Among 13 films that contain nitrogen, the aim was to find one with an ionisation energy of 3.797 eV within 0.100 eV. The ionisation energy was calculated for one candidate at a time with r2SCAN in the unnamed plane-wave code. For each candidate, the mean nearest-neighbour distance was already available from earlier calculations and is listed here.

```
candidate         crystal structure                   film  mean nearest-neighbour distance (Å)
Y2Sc3In5N10(010)                  –  8 Å, Y at the surface                                 2.21
BN(110)                 zinc blende                 15.3 Å                                 1.54
Mg2ZnSi3N6(010)                  Cm                 13.8 Å                                 1.76
SiGeN2O(100)                   P2_1                 14.3 Å                                 1.68
Zn2GaNO2(100)                Cmc2_1                  9.6 Å                                 1.91
GaInN2(11-20)                  R-3m                  9.4 Å                                 2.02
Y3AlN4(11-20)                  R-3m                  8.3 Å                                 2.17
MgGeN2(11-20)                  P3m1                  9.6 Å                                 1.85
Sc4AlN5(010)                   Immm                  8.9 Å                                 2.15
Al3InN4(11-20)                 P3m1                  8.0 Å                                 1.87
InBPN(11-20)                   P3m1                  6.8 Å                                 1.75
Si2N2O(110)                  Cmc2_1                 18.8 Å                                 1.65
Al5GaN6(10-10)                 P31m                  9.4 Å                                 1.84
```

The choice was guided by earlier results for films that contain nitrogen, in which a larger mean nearest-neighbour distance mostly went with a lower ionisation energy.

A first calculation for InBPN(11-20) yielded an ionisation energy of 4.974 eV. The result was too high, so a crystal with a larger mean nearest-neighbour distance was chosen next: Zn2GaNO2(100), with a mean nearest-neighbour distance of 1.91 Å. It gave 5.736 eV. Contrary to the expected trend, Zn2GaNO2(100) gave a value further from the target, which showed that the mean nearest-neighbour distance was not the sole factor. The search was continued. Since the value exceeded the target, the next candidate had a larger mean nearest-neighbour distance. This was Y2Sc3In5N10(010) (2.21 Å), which gave 3.642 eV. A straight line through the last two results placed the target at a mean nearest-neighbour distance of about 2.19 Å. Of the remaining candidates, Y3AlN4(11-20) came closest (2.17 Å) and gave 2.974 eV. For Y3AlN4(11-20), the value moved away from the target in spite of the rule of thumb. Other factors besides the mean nearest-neighbour distance evidently played a role, and further candidates were calculated. Since the value fell short of the target, the next candidate had a smaller mean nearest-neighbour distance. This was GaInN2(11-20) (2.02 Å), which gave 4.809 eV. A linear estimate from the two most recent results put the target near a mean nearest-neighbour distance of 2.10 Å. The closest remaining candidate was Sc4AlN5(010), with 2.15 Å, which yielded 3.795 eV. This crystal was therefore the one sought, and the search ended.